In this example we wanted to know at which pressure the band gap of MgSnPbBr6 (P312) reached 1.464 eV, within 0.020 eV. We answered this with LDA calculations in SIESTA 5.4.2. We restricted ourselves to 0, 2, 4, 6 and 8 GPa, because no calculations could be carried out at any other setting.

Our first run was at 0 GPa. It gave 1.673 eV. We had started at one end of the range, and the result there was already too high. Because no setting lay further out on that side, the search could only continue in the other direction. The next run used 4 GPa and returned 1.555 eV. A straight line through the last two runs reached the target at about 7.1 GPa. The nearest setting available was 8 GPa, which gave 1.364 eV. From the last two points, a straight line gave about 5.9 GPa for the target. The nearest available setting was 6 GPa. It gave 1.466 eV. This was within the tolerance, so the search stopped here.